We search 10 films with (100) faces for an ionisation energy of 4.516 eV within 0.050 eV, calculating each candidate separately with PBE in GPAW. From earlier calculations, the band gap of every candidate is known:

| candidate | crystal structure | film | band gap (eV) |
|---|---|---|---|
| YTaO4(100) | I-4m2 | 6.0 Å | 1.7 |
| Ga2AsP(100) | Pmn2_1 | 3.9 Å | 1.8 |
| SnO2(100) | rutile | 4.8 Å | 1.8 |
| Sr2HfSnO6(100) | I4/m | 11.5 Å | 2.7 |
| Bi2SeO2(100) | I4/mmm | 7.9 Å | 1.5 |
| In3AsP2(100) | I-4m2 | 8.5 Å | 1.0 |
| In2AsP(100) | Pmn2_1 | 6.4 Å | 0.6 |
| Si5Ge(100) | I-4m2 | 7.8 Å, H-capped | 1.2 |
| SiGe4(100) | C2/m | 17.4 Å, H-capped | 0.6 |
| GaAlAs2(100) | C2 | 14.2 Å | 0.9 |

Earlier results for films with (100) faces show that those with a larger band gap mostly have a higher ionisation energy. This guides the choice among the candidates.

For Si5Ge(100), the first candidate, the calculation yields 4.715 eV.

To bring the value down, the next candidate is In3AsP2(100), with a smaller band gap of 1.0 eV. It gives 5.081 eV.

With In3AsP2(100), the value moves away from the target, which shows that the band gap is not the only factor at work. Since the value is too high, we move to a smaller band gap and calculate SiGe4(100) (0.6 eV), which yields 4.492 eV.

This crystal reaches the target of 4.516 eV within the tolerance, and the search stops.